At which biaxial strain in the (001) plane does AlP (zinc blende) attain a minimum direct gap of 3.099 eV, within 0.020 eV? The question was addressed by a series of RPBE calculations in SIESTA. Only the settings 0, +0.75, +1.5 and +2.25 % can be used for the runs.

The first setting tested was 0 %, giving 3.223 eV. A value that was too high was obtained with the first run, which used an extreme setting. Settings on one side only are left to be tried. +1.5 % was run next and yielded 2.982 eV. A straight line through the last two runs reaches the target at about +0.77 %. The nearest available setting, +0.75 %, gave 3.102 eV. The target of 3.099 eV is thereby met within the tolerance, and the search was stopped.